**Finding a target effective electron mass among crystals that contain yttrium**

We search 11 crystals that contain yttrium for an effective electron mass of 0.35 mₑ, within 0.04 mₑ, calculating one candidate at a time with WC in SIESTA 5.4.2. All structures here are relaxed beforehand with PBEsol. The table lists the band gap of every candidate, taken from earlier calculations.

\begin{tabular}{lr}
\hline
candidate & band gap (eV) \\
\hline
Y2ScAlO6 (P-6m2) & 3.061 \\
La2YAlO6 (P4/mmm) & 1.736 \\
LaYSc2O6 (P3m1) & 3.242 \\
YAlO3 (Imma) & 4.353 \\
LaYAl2O6 (P3m1) & 2.703 \\
YAlGaBiO6 (R3) & 2.827 \\
YSc3InN5 (R3m) & 0.460 \\
LaYIn2O6 (P3m1) & 1.448 \\
YNbO4 (P2/c) & 3.327 \\
YAl2InN4 (R3m) & 1.113 \\
Y2SiGeO7 (Cm) & 4.477 \\
\hline
\end{tabular}

Among crystals that contain yttrium, a larger band gap mostly goes with a larger effective electron mass, according to earlier results. This guides our next pick.

First we calculate LaYSc2O6, which gives an effective electron mass of 1.48 mₑ.

Too high. A smaller band gap should help, so we try YSc3InN5 (0.460 eV) and get 0.36 mₑ.

The result lies within the tolerance of the target, which makes this the crystal we seek.